We have 13 crystals that contain magnesium, and we want the one whose band gap comes to 1.47 eV, give or take 0.10 eV. Each candidate gets its own WC calculation in GPAW. We start from what earlier calculations tell us about the mean nearest-neighbour distance of each candidate:

```
candidate              mean nearest-neighbour distance (Å)
Mg2Zn2SeS3 (Amm2)                                    2.378
MgZnCdTe3 (P3m1)                                     2.705
BaMg2P2 (P-3m1)                                      2.750
Mg3ZnO4 (P4/mmm)                                     2.106
MgPd (P4/mmm)                                        2.733
KMgP (P4/nmm)                                        2.878
MgAuSn (half-Heusler)                                2.784
MgIn (CsCl type)                                     3.086
MgAu3 (Cu3Au type)                                   2.900
Mg2Pb (antifluorite)                                 2.955
BaMgSi (P4/nmm)                                      3.010
MgS (zinc blende)                                    2.448
MgTe (zinc blende)                                   2.788
```

We can use a trend from earlier results: among crystals that contain magnesium, when the mean nearest-neighbour distance goes up, the band gap mostly goes down. So when the band gap should be smaller, we pick a candidate whose mean nearest-neighbour distance is larger.

We start with MgIn, and its band gap comes out as 0.00 eV. With the value below the target, MgPd is tried next for its smaller mean nearest-neighbour distance of 2.733 Å. The result is 0.00 eV. This is below the target. The next crystal is MgS, whose mean nearest-neighbour distance of 2.448 Å is smaller. It gives 3.30 eV. If we draw a straight line through the last two points, the target sits near a mean nearest-neighbour distance of 2.606 Å. The nearest remaining candidate is MgZnCdTe3, at 2.705 Å, which gives 0.95 eV. One thing to write down before we move on: this search finished without a hit. The rule we searched by and the numbers so far both point to a mean nearest-neighbour distance between 2.448 Å and 2.705 Å, yet none of the candidates left untried has one in that range. Of everything we ran, MgZnCdTe3 came closest, at 0.95 eV.